A search through crystals that contain arsenic for a specific band gap

Out of 11 crystals that contain arsenic, the goal is one with a band gap of 0.64 eV, within 0.05 eV. Candidates are calculated one after another with WC in ABINIT. The crystal structures were relaxed beforehand with r2SCAN, not with the method used for these values.

The mean atomic mass is already known for every candidate, as listed below.

```
candidate      structure  mean atomic mass (u)
HgSiSbAs      I2_12_12_1                   106
In3AsPN             Imm2                    77
Al2GaB2As5          Imm2                    52
NbAs              I4_1md                    84
Al2InAsP2           Imm2                    51
AlAs         zinc blende                    51
Ga3AsPN             Imm2                    55
CaBe2As2           P-3m1                    42
Al5GaAs3P3          P3m1                    44
Al2GaAs3           I-4m2                    58
Al3GaSb2As2           Pm                    68
```

A rule of thumb from earlier work on crystals that contain arsenic: where the mean atomic mass is higher, the band gap is mostly smaller. This guides the choice here.

Starting with Al5GaAs3P3, the result is 1.24 eV. The result is above the target, so I moved to a crystal with a higher mean atomic mass, namely Al3GaSb2As2 (68 u). That gives 0.65 eV. So this crystal is the one, found after two runs.